I looked for the share of Ge replaced by Si that gives Li9Ge4 (P6_3/mmc) a mean nearest-neighbour distance of 2.608 Å, allowing 0.004 Å either way. The calculations use PBE in GPAW 26.7.0. The available runs cover 0, 37.5, 62.5, 87.5 and 100 % and nothing in between.

The first run, at 62.5 %, gives 2.552 Å. That is too low, and one run does not tell me which way to go, so I try 37.5 % next. It gives 2.572 Å.

Since the last step fell short, I continue to 0 % and get 2.606 Å. That is within the tolerance, so I ended the search here after three runs.